We want to find the strain along [0001] under uniaxial stress at which Mg5ZnTe6 (P-31m) has a minimum optical phonon frequency of 55.7 cm⁻¹, give or take 0.7 cm⁻¹. The runs use HSE06 in the unnamed plane-wave code. For this question the available settings are -2, -1, 0, +1 and +2 %. Intermediate values cannot be run.

We start at 0 % and obtain 49.7 cm⁻¹.

The result lies below the target, but a single run says nothing about the direction. A second run at -2 % gives 55.5 cm⁻¹.

That is close enough to the target of 55.7 cm⁻¹, and the search stops after two runs.